For PbO (Pmn2_1), the minimum direct gap should reach 1.73 eV, within 0.01 eV. The biaxial strain in the (010) plane needed is found with LDA in ABINIT 10.8.3. These calculations use structures previously relaxed with rev-vdW-DF2. The choice is limited to -1.6, -0.8, 0, +0.8 and +1.6 %, since runs are possible only there.

The search starts at -1.6 %, which gives 1.65 eV.

Too low at the end of the range: the first run leaves only one side to search. Running 0 % next gives 1.73 eV.

The result is within the tolerance, and no further run is needed.